**Finding a crystal with a chosen formation energy among crystals that contain arsenic**

There are 11 crystals that contain arsenic to choose from. The target is a formation energy of -0.2907 eV/atom, with a tolerance of 0.0500 eV/atom. The candidates are calculated one after another with PBE in ABINIT.

The table below shows the known mean atomic mass of each candidate.

```
candidate     structure  mean atomic mass (u)
AlGa2As2P         I-4m2                 57.87
Al4In4Bi7As        Imm2                131.56
AlGa3AsN3          P3m1                 44.14
Ca2AsF            P-3m1                 43.52
Al3GaB2As4P2         Cm                 44.49
AlGa2As2N         I-4m2                 55.05
Al2In2Sb3As        Fmm2                 90.48
Mg2AsF              R3m                 35.63
Al4SbAsP2            Cm                 45.82
GaInAsN             R3m                 68.37
Al4B2Sb4AsP        P3m1                 60.21
```

The choice of candidate follows earlier results. For crystals that contain arsenic, the mean atomic mass and the formation energy mostly rise together.

1. First, Al3GaB2As4P2 is calculated. The result is -0.2104 eV/atom.
2. Since the value is too high, the search moves to a lower mean atomic mass. The next candidate is Ca2AsF, with 43.52 u. It gives -1.8385 eV/atom.
3. This is too low. The next choice is AlGa3AsN3, which has a higher mean atomic mass of 44.14 u. Its result is -0.3410 eV/atom.

After three runs, no matching crystal was found. The search rule and the earlier results set the expected mean atomic mass between 44.14 u and 44.49 u. However, no untried candidate has a mean atomic mass in this interval. The nearest result belongs to AlGa3AsN3, with a value of -0.3410 eV/atom.